The task is to find, among 11 crystals of space group Cm, one with a mean nearest-neighbour distance of 2.64 Å (within 0.02 Å). Candidates are calculated one by one using r2SCAN in VASP.

The mean atomic mass of each candidate is known in advance and listed here.

| candidate | mean atomic mass (u) |
|---|---|
| MnGeSb2TeSe4 | 90.5 |
| ScIn3N4 | 55.7 |
| Cd4Te3Se | 113.9 |
| GeBi2Te2S2 | 115.7 |
| CdHg3Pb2Te4Se2 | 149.7 |
| Zn3SeS2 | 56.5 |
| Si5Ge2C5 | 28.8 |
| AlGaIn4As3P3 | 72.8 |
| Ga6AsP5 | 54.0 |
| AlGa5As6 | 68.8 |
| Zr2TaNbN4 | 64.0 |

Among crystals of space group Cm, a higher mean atomic mass has mostly gone with a larger mean nearest-neighbour distance in earlier results. That guides the choice here.

1. We start with Si5Ge2C5 and get 1.83 Å.
2. Since the result is too low, we turn to GeBi2Te2S2, which has a higher mean atomic mass (115.7 u). It gives 2.63 Å.

This crystal meets the target, and we stop.